## A search of crystals of space group P-6m2 for a given refractive index

The target is a refractive index of 2.410, within 0.040, among 12 crystals of space group P-6m2. Calculations with PBEsol in VASP 6.6.1 were done for one candidate at a time. The minimum direct gap of each candidate is already known from earlier calculations and is listed in the table below.

```json
[
  {"candidate": "Al2CuAgO4", "minimum direct gap (eV)": 2.030},
  {"candidate": "KSrCO3F", "minimum direct gap (eV)": 4.161},
  {"candidate": "Mg2ScSe3F", "minimum direct gap (eV)": 1.500},
  {"candidate": "Ba3SeS2", "minimum direct gap (eV)": 2.135},
  {"candidate": "Al2CO", "minimum direct gap (eV)": 1.788},
  {"candidate": "Mg3SeS2", "minimum direct gap (eV)": 2.097},
  {"candidate": "YGaIn2O6", "minimum direct gap (eV)": 1.632},
  {"candidate": "KSrSiO3F", "minimum direct gap (eV)": 2.924},
  {"candidate": "KCaCO3F", "minimum direct gap (eV)": 4.389},
  {"candidate": "ScAlBi2O6", "minimum direct gap (eV)": 1.526},
  {"candidate": "KSrGeO3F", "minimum direct gap (eV)": 2.734},
  {"candidate": "La2LuScO6", "minimum direct gap (eV)": 3.343}
]
```

Earlier results for crystals of space group P-6m2 show that those with a larger minimum direct gap mostly have a lower refractive index, and this was used to guide the choice of candidates.

I began with KCaCO3F, which gives 1.569.

The value is below the target, so the next candidate has a smaller minimum direct gap. This is Ba3SeS2 (2.135 eV), which gives 2.282.

Based on a straight line through the last two results, the minimum direct gap needed is about 1.730 eV. The closest remaining candidate is Al2CO (1.788 eV), giving 2.301.

The result falls short of the target, so ScAlBi2O6 was chosen for its smaller minimum direct gap (1.526 eV). It gives 2.383.

This lies close enough to the target of 2.410, so the search ended with this crystal after four runs.